Which of 14 crystals of two elements has a density of 21.00 g/cm³, within 0.40 g/cm³? The density is calculated for one candidate at a time, with PET-OMAD-S in UPET 0.3.1. The mean atomic mass of each candidate is already known and is listed below.

```
candidate   structure  mean atomic mass (u)
PtW              Pmma                 189.5
CuSe2            Pa-3                  73.8
KAg3       Cu3Au type                  90.7
TaAl             C2/m                 104.0
OsSb2            Pnnm                 144.6
Ta3C2             R3m                 113.4
WC             P6_3mc                  97.9
GaSe        NiAs type                  74.3
HfTi3           P-6m2                  80.5
Mo3P            I-42m                  79.7
Be3In           P-6m2                  35.5
RbAu5          P6/mmm                 178.4
In2Te5           I4/m                 123.9
CuAg3      Cu3Au type                  96.8
```

The choice was guided by earlier results for crystals of two elements, in which the density is mostly higher where the mean atomic mass is higher.

The first candidate is WC, and its density comes out as 12.94 g/cm³. The last value lies below the target. Moving to a higher mean atomic mass, RbAu5 (178.4 u) is calculated, and 13.97 g/cm³ is obtained. Since the value is too low, a candidate with a higher mean atomic mass is chosen. PtW (189.5 u) gives 20.90 g/cm³. PtW meets the target with 20.90 g/cm³, after three runs.